Using the unnamed code at the r2SCAN level, we search for the isotropic strain at which the volume per atom of BeO (wurtzite) equals 5.7 Å³ within 0.1 Å³. Runs could be performed exclusively at -5.68, -2.21, -0.91, 0 and +3.99 %, and no intermediate settings were considered.

At 0 %, the first result is 6.8 Å³. The current value is too high. As a stretched lattice has more volume per atom, the appropriate next setting is -2.21 %, for which the calculation returned 6.4 Å³. From a linear estimate through the last two points, the target is expected near -6.08 %. We therefore run at -5.68 %, the closest available setting, and obtain 5.8 Å³. This falls within the tolerance, and the search is accordingly concluded.